The question here is what biaxial strain in the (100) plane brings the effective hole mass of Si5GeN8 (Pm) to 1.17 mₑ, within 0.01 mₑ. Runs with AM05 in SIESTA are used to find it. Before these calculations, all structures were relaxed with a different method, PBEsol. The settings covered by the runs are -2.4, -1.6, -0.8 and 0 %. No other settings can be checked with this data.

At -1.6 %, the first calculation gives 1.07 mₑ.

Too low so far. A second point is needed to find the direction, and the run at 0 % gives 1.02 mₑ.

Going in that direction made the result worse, so the run at -2.4 %, on the other side, comes next and gives 1.17 mₑ.

This is within the tolerance, and the search ends after three runs.